Ge2C3 (R3m): choosing the biaxial strain in the (0001) plane to reach a given volume per atom

This section determines the biaxial strain in the (0001) plane at which Ge2C3 (R3m) has a volume per atom of 11.224 Å³, to within 0.030 Å³, using GFN1-xTB calculations in tblite. Only a fixed set of settings could be run, namely -3, -2, -1 and 0 %.

The starting point was 0 %, where the value came out as 11.419 Å³. It is known that stretching a crystal usually gives it more volume. Because the current value was too high, this pointed to −1 % as the next setting, and the run there gave 11.242 Å³. With this value inside the tolerance, I ended the search, having made two runs.